The question is which strain along [0001] under uniaxial stress brings the mean nearest-neighbour distance of Ti2Al3PtRu4 (R3m) to 2.4858 Å within 0.0040 Å. I calculate this with LDA in SIESTA. The available settings are -3, -1.5, 0, +1.5 and +3 %, and I have no runs between them.

My first run is at 0 % and yields 2.5516 Å. The value so far is too high. Since stretching a crystal usually moves its atoms apart, I moved to -3 %, which gave 2.4884 Å. This result is within the tolerance, which ends the search after two runs.